We want the strain along [001] under uniaxial stress at which SrSe2C2N2 (C2/c) has a volume per atom of 19.705 Å³, give or take 0.020 Å³, and find it with PBEsol in VASP. Only the settings -3.6, -2.4, -1.2 and 0 % are available for runs.

A first calculation at −1.2 % yields 19.989 Å³. The value so far is too high. Since stretching a crystal usually gives it more volume, the next run moves to −3.6 %, which gives 19.713 Å³. The result lies within the tolerance, which ends the search after two runs.